**A target surface energy among films that contain magnesium**

There are 9 candidates, all films that contain magnesium. The goal is a surface energy of 0.5 J/m², with a tolerance of 0.1 J/m². Calculations use PBEsol in Quantum ESPRESSO, one crystal at a time.

The mean nearest-neighbour distance of every candidate is known from earlier calculations. It is listed below.

```
candidate	crystal structure	film	mean nearest-neighbour distance (Å)
MgSiN2(11-20)	R-3m	7.1 Å	1.895
MgSnO2(010)	P2_1/m	3.5 Å	2.003
MgCuP(100)	Pnma	9.7 Å	2.413
MgSnCS(11-20)	R3m	3.8 Å	2.135
MgSnO3(0001)	R-3	9.4 Å	1.994
Ba2MgSO6(110)	Fm-3m	5.5 Å	1.923
Li4Mg(100)	C2/m	13.7 Å	2.884
MgZn2CdO4(010)	Amm2	7.8 Å	1.908
MgAlB4(100)	Immm	7.6 Å	1.918
```

Earlier results for films that contain magnesium show a trend. Those with a larger mean nearest-neighbour distance mostly have a lower surface energy. This guides the choice.

The first candidate is MgZn2CdO4(010). Its surface energy comes out at 2.4 J/m². The result exceeds the target. So the search moves to a larger mean nearest-neighbour distance, picking MgCuP(100) (2.413 Å). The result is 1.0 J/m². Too high. Li4Mg(100), with a larger mean nearest-neighbour distance of 2.884 Å, comes next. It yields 0.6 J/m². This is the crystal that was looked for. The search took three runs.